Search among crystals of three elements for a crystal with a given minimum direct gap

I want to find, among 14 crystals of three elements, one with a minimum direct gap of 5.68 eV, within 0.20 eV. I compute the candidates one after another with HSE06 in VASP 6.6.1. The crystal structures were relaxed beforehand with PBEsol. Known beforehand is the mean atomic mass of each candidate, as listed here:

```
candidate,structure,mean atomic mass (u)
Ga3SbP2,Imm2,65
Ti3GeO8,P2/m,29
Pb3P2O8,C2,62
Hg5PbS6,P3m1,117
GaCuCl4,Cmmm,46
ZrSi3O8,Pm,25
InAlSb2,F-43m,96
SnPb2Se3,P-3m1,128
Hf3TiO8,C222,59
Ba2PCl,R-3m,85
AlGaO3,R-3c,29
CaIF,P4/nmm,62
SiSnS4,C2,46
YScO3,R32,36
```

Among crystals of three elements, a higher mean atomic mass has mostly gone with a smaller minimum direct gap in earlier results. I let this guide my choice. The first candidate is InAlSb2, which gives 1.29 eV. The value is below the target. I move to ZrSi3O8, whose mean atomic mass is lower (25 u), and obtain 5.80 eV. This is the crystal sought. The search is complete.